For Ta3Nb3C2N4 (Cm), a density of 11.49 g/cm³ is wanted, within 0.02 g/cm³. The biaxial strain in the (001) plane that gives it is found from PBEsol calculations in the unnamed plane-wave code. No settings other than -1, 0, +1 and +2 % can be used for the runs.

The starting point is 0 %. There, 11.78 g/cm³ is found. The present value is too high. The side to search is set by a known relation: stretching a crystal usually lowers its density. Accordingly +1 % is used. It yields 11.64 g/cm³. The last two runs are joined by a straight line. It meets the target at about +2.1 %. At +2 %, the nearest setting, 11.49 g/cm³ is found. The tolerance is met, so no further runs are needed.

For reference, the runs are tabulated below in the sequence in which they were performed.

| strain (%) | density (g/cm³) |
|---|---|
| 0 | 11.78 |
| 1 | 11.64 |
| 2 | 11.49 |